**Which share of Cd replaced by Ca puts the formation energy of ZnCd3O4 (P-43m) where I want it**

Question for this entry: at which share of Cd replaced by Ca does the formation energy of ZnCd3O4 (P-43m) come to -1.734 eV/atom (within 0.090 eV/atom)? I answer it with PBE runs in VASP. My runs have to be done at one of 0, 33.3, 66.7 and 100 %.

I started at 0 % and got -1.096 eV/atom. My starting point was already at the end of the range, and the result there was too high. That leaves only one direction to go, so the next run was 33.3 %, which gave -1.555 eV/atom. Right direction, not far enough. Next is 66.7 %, further on, which gives -1.998 eV/atom. No setting hits the target. 33.3 % and 66.7 % are neighbours, and -1.734 eV/atom lies between their results, but neither is within tolerance. The closest is 33.3 % with -1.555 eV/atom. A straight line between the two reaches -1.734 eV/atom at about 47 %.